### A target density among crystals of space group P4/nmm

Among 16 crystals of space group P4/nmm, the task is to identify a crystal whose density equals 4.97 g/cm³ within 0.20 g/cm³. Each candidate in turn is calculated with PBE in the unnamed plane-wave code.

For all candidates the mean atomic mass is available in advance, as shown below.

<table>
<tr><th>candidate</th><th>mean atomic mass (u)</th></tr>
<tr><td>Ge2Cl</td><td>60.2</td></tr>
<tr><td>ZrF</td><td>55.1</td></tr>
<tr><td>NaScSe2</td><td>56.5</td></tr>
<tr><td>NiSi2</td><td>38.3</td></tr>
<tr><td>NbCl</td><td>64.2</td></tr>
<tr><td>CsPdMo</td><td>111.8</td></tr>
<tr><td>ZnMoP</td><td>64.1</td></tr>
<tr><td>GeSn2O3</td><td>59.7</td></tr>
<tr><td>NbP</td><td>61.9</td></tr>
<tr><td>CaTl2</td><td>149.6</td></tr>
<tr><td>CdS</td><td>72.2</td></tr>
<tr><td>LaPt3P</td><td>151.0</td></tr>
<tr><td>HgH2</td><td>67.5</td></tr>
<tr><td>Mg3Zn2O3</td><td>31.5</td></tr>
<tr><td>Sr4Ta2O</td><td>104.1</td></tr>
<tr><td>Te2O</td><td>90.4</td></tr>
</table>

Among crystals of space group P4/nmm, earlier results show that those with a higher mean atomic mass mostly also have a higher density. This trend guided the choice of candidates.

The first candidate is NbCl, and its density comes out as 5.75 g/cm³. This is too high, so a crystal with a lower mean atomic mass is tried next: ZrF, whose mean atomic mass is 55.1 u. It gives 5.88 g/cm³. The result for ZrF moved away from the target, contrary to the rule of thumb, which shows that the mean atomic mass is not the only factor. The search nevertheless continues. With the result too high, NiSi2 is chosen next for its lower mean atomic mass of 38.3 u. It gives 4.91 g/cm³. This crystal therefore meets the target of 4.97 g/cm³, and no further candidates need to be examined.